# Point defects in crystals that contain tungsten: selection by change in volume per atom

Target: a change in volume per atom of 3.10 %, within 0.30 %. Candidates: 12 point defects in crystals that contain tungsten. Each is calculated in turn with PBEsol, using SIESTA.

From earlier calculations, the candidates have the following distances to the site's neighbours:

```
candidate,crystal structure,defect,mean distance to neighbours (Å)
W4MoN5,Amm2,20% S,2.59
TlW6O18,P6mm,"Nb-doped, cell of 25 atoms",1.98
W5Mo,Cmmm,20% Ta,2.77
SrWO4,I4_1/a,12.5% N,1.86
WSi2,P6_222,16.7% Sn,2.72
W2Mo3N5,P-6m2,6.67% P,2.37
WMoO6,P4mm,4.17% N,1.83
CaWO4,I4_1/a,"Ta-doped, cell of 24 atoms",1.87
TaW2Mo2N5,P-6m2,20% C,2.18
W,bcc,12.5% La,2.80
HfNbWC3,P3m1,16.7% N,2.27
W3MoO12,Pmm2,"V-doped, cell of 32 atoms",1.82
```

In earlier results for point defects in crystals that contain tungsten, distances to the site's neighbours and changes in volume per atom mostly rise together. A larger distance to the site's neighbours thus suggests a larger change in volume per atom.

First candidate: TaW2Mo2N5 with 20% C, with 0.29 %. Too low, so next a crystal with a larger distance to the site's neighbours: W4MoN5 with 20% S, at 2.59 Å. It gives 11.18 %. Linear estimate from the last two results: distance to the site's neighbours about 2.29 Å. The nearest remaining candidate, HfNbWC3 with 16.7% N at 2.27 Å, gives -0.31 %. By a straight line through the last two points, the target lies near a distance to the site's neighbours of 2.36 Å. W2Mo3N5 with 6.67% P, with 2.37 Å, comes closest and gives 3.29 %. This crystal meets the target 3.10 %, and the search ends.